Setting the maximum zone-centre phonon frequency without LO shift of ZnSnTe2 (single layer) through the biaxial strain in its plane

At which biaxial strain in its plane does the maximum zone-centre phonon frequency without LO shift of ZnSnTe2 (single layer) come to 204.2 cm⁻¹, within 2.0 cm⁻¹? I answered this with calculations using PBE in VASP 6.6.1. Only -1.5, 0, +1.5 and +3 % can be used as settings.

Starting at +1.5 %, I obtain 188.9 cm⁻¹.

The result falls short of the target, but from one run I cannot tell whether to increase or decrease the setting. A second run at +3 % gives 179.0 cm⁻¹.

A linear estimate from the last two points gives about -0.8 %, so I chose the nearest available setting, -1.5 %. This yields 207.4 cm⁻¹.

Since the results at -1.5 % and +1.5 % bracket the target, the next run was at 0 %, between the two. It yields 199.5 cm⁻¹.

The search ends without a setting inside the tolerance. Settings -1.5 % and 0 % are neighbours and bracket the target of 204.2 cm⁻¹, yet both miss it. I report -1.5 % as the closest, giving 207.4 cm⁻¹, and a linear interpolation between -1.5 % and 0 % places the target at roughly -0.9 %.